# Finding the biaxial strain in the (001) plane at which Mo4Te3Se2S3 (Pm) reaches a target band gap

Using SIESTA with LDA, we search for the biaxial strain in the (001) plane that gives Mo4Te3Se2S3 (Pm) a band gap of 0.303 eV, accepting any result within 0.010 eV of this value. The crystal structures were taken from an earlier relaxation with PBE+D3(BJ). Within the present set of calculations, the setting can take only the values 0, +1, +2 and +3 %, and values in between are not accessible.

At 0 %, the starting point of the search, the result is 0.556 eV. The extreme setting used in the first run produced a value that was too high, which leaves only one side of the range open. The run with +2 % follows and gives 0.391 eV. A linear estimate based on the two latest runs puts the target near +3.1 %. Running at +3 %, the nearest available setting, we obtain 0.299 eV. The result therefore agrees with the target of 0.303 eV within the tolerance, and no further runs are needed.

All calculations made in the course of this search appear in the table below, in the order in which they were run.

```json
[
  {"strain (%)": 0, "band gap (eV)": 0.556},
  {"strain (%)": 2, "band gap (eV)": 0.391},
  {"strain (%)": 3, "band gap (eV)": 0.299}
]
```